This section records a search for the share of Mg replaced by Zn that brings the electronic permittivity of MgF2 (rutile) to 2.40, with a tolerance of 0.03. All runs use PBEsol in VASP 6.6.1. Calculations are available only at the following settings: 0, 25, 50, 75 and 100 %.

A first calculation at 50 % gives 2.27.

Too low so far. To find out which way to move, a second run is made at 0 %, and it yields 2.00.

A linear estimate from the last two runs puts the target at about 74 %. The closest setting available is 75 %, and it gives 2.41.

This is within the tolerance, and the search ends after three runs.

The table below lists every run described above, in the order in which it was carried out.

| share replaced (%) | electronic relative permittivity |
|---|---|
| 50 | 2.27 |
| 0 | 2.00 |
| 75 | 2.41 |